### Search for a target longitudinal speed of sound among crystals of space group Cm

The search seeks, among 10 crystals of space group Cm, one with a longitudinal speed of sound of 5.590 km/s to within 0.100 km/s, calculating each candidate in turn with MACE-MPA-0 in MACE.

The mean atomic mass of each candidate is already known:

```
candidate      mean atomic mass (u)
AlGa2Sb3As4P2                  74.4
Mg3CuO4                        25.1
Ba3SrCu4O8                     55.1
Al2Cd3SnO8                     45.6
YSc4AlN6                       31.6
MnIn2AgSeS3                    70.9
Si5Ge3C2                       38.2
TaW2N3                         98.4
SiGe4C5                        37.9
MgZnSe2                        61.9
```

Among crystals of space group Cm, a higher mean atomic mass has mostly gone with a lower longitudinal speed of sound in earlier results. The choice of candidates follows this rule.

1. For AlGa2Sb3As4P2, the first candidate, the longitudinal speed of sound comes out as 3.962 km/s.
2. Too low, so the search turns to a lower mean atomic mass, choosing Ba3SrCu4O8 (55.1 u), which gives 4.835 km/s.
3. A straight line through the last two results puts the target at a mean atomic mass of about 38.4 u. Of those left, Si5Ge3C2 comes nearest (38.2 u) and gives 5.964 km/s.
4. From the last two results, a linear estimate gives a mean atomic mass of about 43.8 u. The closest candidate left is Al2Cd3SnO8 (45.6 u), which gives 5.738 km/s.

The results so far and the search rule place the sought crystal at a mean atomic mass between 45.6 u and 55.1 u, but none of the remaining candidates falls in this range. The closest result, 5.738 km/s, was obtained for Al2Cd3SnO8.